### The pressure at which Cd2AsCl (P3m1) reaches a set lattice parameter c

The lattice parameter c of Cd2AsCl (P3m1) depends on the pressure. The aim is a value of 5.411 Å, within 0.010 Å. The runs use PBEsol in GPAW 26.7.0. Calculations are available only at 0, 1.5, 3, 4.5 and 6 GPa.

The search starts at 0 GPa. The result is 6.729 Å. A result that is too high calls for a change of setting. The change is chosen because pressure usually shortens the lattice parameters. 3 GPa is taken next. It yields 5.482 Å. The last step brought the value closer but not close enough. The search continues to 4.5 GPa. The result is 5.452 Å. The straight line through the last two points gives 6.6 GPa. The nearest possible setting is 6 GPa. There the value is 5.418 Å. The target of 5.411 Å is reached within the tolerance. The search ends after four runs.